### Finding the share of Te replaced by Se at which MgGa2Te4 (I-4) has the mean nearest-neighbour distance we want

Which share of Te replaced by Se brings the mean nearest-neighbour distance of MgGa2Te4 (I-4) to 2.473 Å? We accept anything within 0.007 Å. To find out, we run MS1 in VASP 6.6.1. There are runs at 0, 25, 50, 75 and 100 %. Those are the only settings we can use.

First try: 75 %. That gives 2.486 Å.

The value is above the target. We do not yet know the direction, so the next run is at 50 %. That gives 2.522 Å.

That made things worse. So we try 100 % instead, going the other way. It gives 2.450 Å.

The target 2.473 Å is between two neighbouring settings, 75 % and 100 %. Each result is outside the tolerance. The closer of the two is 75 %, which gives 2.486 Å. If we connect the two results with a straight line, it reaches the target at about 84 %.